The question addressed is which share of Mg replaced by Be brings the lattice parameter b of MgGeP2 (I-42d) to 7.417 Å, within 0.030 Å. Answers are obtained from r2SCAN calculations carried out in VASP 6.6.1. Calculations are available only at the following settings: 0, 25, 50, 75 and 100 %.

A first calculation is made at 100 % and returns 7.338 Å.

The first run used the extreme setting, and the value it gave is too low. Only settings on one side of the range remain, so 75 % is tried next. It gives 7.507 Å.

The adjacent settings 75 % and 100 % enclose the target of 7.417 Å between their results, and no further setting lies between them. Neither result is within the tolerance. The closest result is that of 100 %, 7.338 Å, and a straight line between the two reaches the target near 88 %.